To establish the pressure at which the volume per atom of W2TeO9 (Cmmm) equaled 14.4 Å³ to within 0.1 Å³, a series of PET-OMAD-S calculations was run in UPET. Only the settings 0, 2.5, 5 and 10 GPa were available for the calculations.

We started at 0 GPa and obtained 15.2 Å³. The value obtained so far was too high. Since pressure lowers the volume per atom, the search moved to 5 GPa, which gave 14.8 Å³. A linear estimate from the last two runs placed the target near 10.0 GPa. The run at 10 GPa, the closest available setting, yielded 14.4 Å³. This value fell within the tolerance, so the search was concluded after three runs.